# Candidate search by density across crystals that contain iron

Target: a density of 8.5 g/cm³, within 0.2 g/cm³, among 11 crystals that contain iron. Each candidate is calculated in turn with PBEsol in the unnamed code.

Listed below is the mean atomic mass of each candidate, known in advance.

```
candidate	structure	mean atomic mass (u)
FeSi2	P4/mmm	37.34
Fe2Co3Ni2Pt	Pmmm	75.12
Fe2NiSn	F-43m	72.27
LiVFeO4	Cmcm	25.39
Fe4Co	C2/c	56.46
Fe2B	I4/mcm	40.83
Ca2FePbO6	I4/m	43.92
MnFe3	Pmma	55.62
FeNiPd2	P4/mmm	81.84
Lu2Fe3Ru3Si4	P2/m	77.75
V4Fe4BiAs3	P-43m	71.74
```

Guided by earlier results for crystals that contain iron, where a higher mean atomic mass mostly came with a higher density, the search picks candidates accordingly. Ca2FePbO6 was calculated first and gives 6.1 g/cm³. With the result too low, the search moves to V4Fe4BiAs3, whose mean atomic mass is 71.74 u, a higher value. It yields 8.4 g/cm³. Target of 8.5 g/cm³ met. This crystal is the one the search was after.